Calculations with rev-vdW-DF2 in VASP were used to find at which biaxial strain in the (0001) plane the mean nearest-neighbour distance of ScGe2BiSe5 (P3m1) came to 2.711 Å, within 0.001 Å. The runs were restricted to the following settings: -1, 0, +1 and +2 %.

At -1 %, the starting point, the result was 2.687 Å.

0 % was tried next and gave 2.695 Å. It had been chosen because the value was too low and because stretching a crystal usually moves its atoms apart.

A linear estimate from the last two runs gave about +2.0 %, and the calculation was therefore made at +2 %, the nearest setting, yielding 2.711 Å.

The result lay within the tolerance around the target of 2.711 Å, so no further run was made.